**A target shear modulus among crystals that contain samarium**

Among 15 crystals that contain samarium, we look for one with a shear modulus of 18.5 GPa, to within 2.0 GPa. Candidates are calculated one after another with MACE-MPA-0 in MACE 0.3.16.

The table gives the volume per atom of the candidates, taken from earlier calculations.

\begin{tabular}{lrr}
\hline
candidate & structure & volume per atom (Å³) \\
\hline
LaSm & R-3m & 35.45 \\
SmY & NiAs type & 33.02 \\
SmYAu2Bi4 & P4mm & 27.07 \\
SmYCuO4 & I4mm & 13.06 \\
SmHfSi & I4/mmm & 23.12 \\
LaSmCuO4 & I4mm & 13.99 \\
PaBa2SmO6 & Fm-3m & 18.07 \\
LaSmPt2Rh2 & Imm2 & 19.39 \\
SmCuBiO4 & I4mm & 13.98 \\
SmGd & NiAs type & 33.15 \\
SmAuSi & P4/nmm & 21.89 \\
SmGa2FeNi & I-4m2 & 17.35 \\
SmFeNiSn2 & I-4m2 & 20.57 \\
SmTiSO2 & P4/mmm & 14.84 \\
SmNiPtSi2 & I4mm & 16.74 \\
\hline
\end{tabular}

Earlier results for crystals that contain samarium show that those with a larger volume per atom mostly have a lower shear modulus. This guides the choice of the next candidate.

First candidate: SmTiSO2, with 51.7 GPa. Too high. Next is a crystal with a larger volume per atom, namely SmY (33.02 Å³), which gives 25.3 GPa. Since the value exceeds the target, we move to a larger volume per atom and take LaSm, whose volume per atom is 35.45 Å³. The result is 19.3 GPa. This crystal meets the target 18.5 GPa within the tolerance, so it is the one sought. The search ends after three runs.